At which thickness of a film with (10-10) faces does the electron affinity of BN (wurtzite) come to 1.04 eV, within 0.04 eV? This is answered with revPBE in VASP. Before these calculations, the structures were relaxed with r2SCAN. Runs are available only at 4.4, 6.6, 8.8 and 11 Å.

Starting at 6.6 Å, the value is 1.15 eV.

This is above the target. A second run, at 8.8 Å, is needed to find the direction. It gives 2.38 eV.

The value moved away from the target. So the next run is at 4.4 Å, on the other side. It gives 1.05 eV.

This meets the target of 1.04 eV within the tolerance. The search is complete.